This workflow looks for the biaxial strain in the (001) plane that brings the volume per atom of W2MoO9 (Cmmm) to 15.107 Å³, with a tolerance of 0.050 Å³. The calculations use PBEsol in VASP. The set of settings for which runs can be carried out is fixed to -1.6, -0.8, 0, +0.8 and +1.6 %.

The search starts at 0 %, where the result is 15.019 Å³. Because stretching a crystal usually gives it more volume, and the value so far is too low, the workflow moves to +1.6 %. This run gives 15.475 Å³. The runs at 0 % and +1.6 % bracket the target. A run at +0.8 %, which lies between them, gives 15.246 Å³. At this point the search stops with no match. The results for 0 % and +0.8 % enclose the target of 15.107 Å³, but both lie outside the tolerance, and no setting exists between them. The closest result belongs to 0 %, which gives 15.019 Å³. A straight line through the two results meets the target at about +0.31 %.